This search looks for the biaxial strain in the (111) plane at which the in-plane stress of MgO (rock salt) equals 3.5 GPa within 0.8 GPa. Each run is an RPBE calculation in SIESTA. The available settings are -2.4, -1.2, +1.2 and +2.4 %. I cannot run the calculation at any other value.

Starting at -1.2 %, I get -4.5 GPa. At this point the result was too low. It is known that more stretching needs more tensile stress, so the next run used +1.2 % and gave 3.9 GPa. The value is within the tolerance, which completes the search in two runs.